The target is a density of 5.533 g/cm³ for SiTe2 (CdI2 type), within 0.020 g/cm³. The setting to vary is the biaxial strain in the (0001) plane. Each run uses r2SCAN+rVV10 in VASP. The search is limited to the settings -1.2, 0, +1.2 and +2.4 %.

The search begins at 0 %. This gives 5.585 g/cm³. The value so far is too high. We know that stretching a crystal usually lowers its density. The next setting is therefore +2.4 %. It gives 5.447 g/cm³. The linear estimate from the last two runs is about +0.9 %. We run the nearest setting, +1.2 %. The result is 5.504 g/cm³. The target 5.533 g/cm³ lies between the results for 0 % and +1.2 %. No setting exists between these two. Neither result is within the tolerance. The best available is +1.2 %, giving 5.504 g/cm³. A line through both results meets the target at roughly +0.8 %.